The question addressed here is which of 14 crystals that contain magnesium has a band gap of 2.072 eV, within 0.100 eV. The band gap is calculated with PBEsol in Quantum ESPRESSO 7.5, one candidate at a time.

The formation energy of each candidate is known from earlier calculations and is listed below.

```
candidate     structure  formation energy (eV/atom)
Mg3ScGaO6           R3m                     -2.7402
MgHgO2             Pmmn                     -1.4342
MgAg2              Cmcm                     -0.1893
MgZn2CdSi2O8         C2                     -2.2019
MgScTe2I          I-4m2                     -0.8762
La2MgTiO6           R-3                     -3.3529
MgSiAs2           I-42d                     -0.2862
Mg3TiB8          P6/mmm                     -0.3248
SrMgHfTiO6        F-43m                     -2.9877
MgVSe2             C2/m                     -0.8062
Na4MgAu            I422                     -0.0808
MgBe3Te4          P-43m                     -0.4024
Na2Mg2SbAs         Pmma                     -0.5628
MgCd4Te3Se2         R3m                     -0.5273
```

In earlier results for crystals that contain magnesium, the formation energy and the band gap mostly move in opposite directions: a higher formation energy goes with a smaller band gap. This is used to select candidates. The first candidate is MgVSe2, whose band gap comes out as 0.000 eV. Since the value is too low, a candidate with a lower formation energy follows, namely Mg3ScGaO6 with -2.7402 eV/atom. The calculation gives 2.743 eV. A straight line through the last two results puts the target at a formation energy of about -2.2671 eV/atom. MgZn2CdSi2O8 comes nearest among those left, at -2.2019 eV/atom. It gives 2.584 eV. The result lies above the target. Moving to a higher formation energy, the next candidate is MgHgO2, at -1.4342 eV/atom, and it gives 0.000 eV. The search ends here without a match. Taken together with the guiding rule, the results so far place the formation energy of the wanted crystal between -2.2019 eV/atom and -1.4342 eV/atom, yet none of the untried candidates falls in this interval. The closest result, obtained after four runs, was that of MgZn2CdSi2O8, at 2.584 eV.